At which pressure does the lattice parameter a of Si5Ge7 (Cm) reach 14.5361 Å, within 0.0080 Å? We answer this with PBEsol calculations in GPAW. The available settings are 0, 1, 2 and 3 GPa, and no others can be used for a run.

We start at 3 GPa and obtain 14.4790 Å.

So far the result is too low. We know that pressure usually shortens the lattice parameters, and this tells us which side to move to. The next setting is 2 GPa, and it gives 14.5306 Å.

This matches the target of 14.5361 Å within the tolerance, so the search stops after two runs.